### Search among crystals of three elements for a target minimum direct gap

This report covers a search among 12 crystals of three elements for a minimum direct gap of 7.031 eV within 0.200 eV. Each candidate is calculated separately with mBJ in VASP 6.6.1. Prior to these calculations, all structures had been relaxed with PBE. The known mean atomic mass of each candidate is listed below.

| candidate | structure | mean atomic mass (u) |
|---|---|---|
| NaGaO2 | Pna2_1 | 31.18 |
| TaO2F | P4/mmm | 57.99 |
| Al2GaN3 | P-3m1 | 27.62 |
| Y3TaO7 | Cmmm | 50.88 |
| InAlSb2 | P-4m2 | 96.33 |
| Zr3Sn3N8 | R-3m | 52.99 |
| SiCO4 | C2 | 17.35 |
| MgSiP2 | I-42d | 28.58 |
| MgCdTe2 | R3m | 97.98 |
| Li2ZrO3 | C2/c | 25.52 |
| LuAlO3 | P6_3/mmc | 49.99 |
| Al2InN3 | P-3m1 | 35.13 |

For crystals of three elements, earlier results link a higher mean atomic mass to a mostly smaller minimum direct gap. The next candidate is chosen on that basis.

Starting with Al2GaN3, the calculated minimum direct gap is 3.996 eV. The value falls short of the target. Next is SiCO4, which has a lower mean atomic mass (17.35 u). Result: 6.997 eV. That matches the target of 7.031 eV, so this crystal is the one sought. The search is complete after two runs.